My question here is which of 12 crystals of 5 elements reaches a formation energy of −2.755 eV/atom, with a tolerance of 0.100 eV/atom. I answered it by calculating candidates one after another with PBE in the unnamed plane-wave code.

From earlier calculations, the mean nearest-neighbour distance of each candidate is already known. I list these values in the following table.

| candidate | mean nearest-neighbour distance (Å) |
|---|---|
| AlGa2InSb2As2 (Cm) | 2.566 |
| BaSr2MgSn2O8 (P-3m1) | 2.087 |
| MgZn3Cd2Hg2Se8 (Cm) | 2.548 |
| MgZnAl3InO8 (Cm) | 1.928 |
| Cd3Hg3Te2SeS3 (P31m) | 2.648 |
| KNaTaAsO6 (F-43m) | 2.047 |
| Zn3Cd3TeSe3S2 (P31m) | 2.491 |
| NaLi3H8Cl4O4 (C2/m) | 1.460 |
| ZrHfSiGeO8 (Pm) | 1.798 |
| Al2Ga8Sb6As3P (P1) | 2.544 |
| BaSrZrMnO6 (Pmmm) | 2.138 |
| Mg2Zn3SnSe3S3 (P31m) | 2.477 |

Earlier results for crystals of 5 elements show that those with a larger mean nearest-neighbour distance mostly have a higher formation energy. I use this to guide the choice of the next candidate.

A first calculation, for MgZn3Cd2Hg2Se8, gives −0.618 eV/atom. This is too high, so I turned to a crystal with a smaller mean nearest-neighbour distance: ZrHfSiGeO8, whose mean nearest-neighbour distance is 1.798 Å. It gives −2.661 eV/atom. This is the crystal I was looking for, so the search ends here, after two runs.